At what biaxial strain in the (001) plane does TaNbMo2P4 (Amm2) reach a volume per atom of 15.1 Å³, to within 0.1 Å³? I run MACE-MPA-0 calculations in MACE 0.3.16 to answer that. The available runs cover -1.5, 0, +1.5 and +3 %, with nothing in between.

My first run is at 0 %. It gives 14.8 Å³.

The value so far is too low. Since stretching a crystal usually gives it more volume, I move to +1.5 %, which gives 15.1 Å³.

This lies within the tolerance, so I stop the search.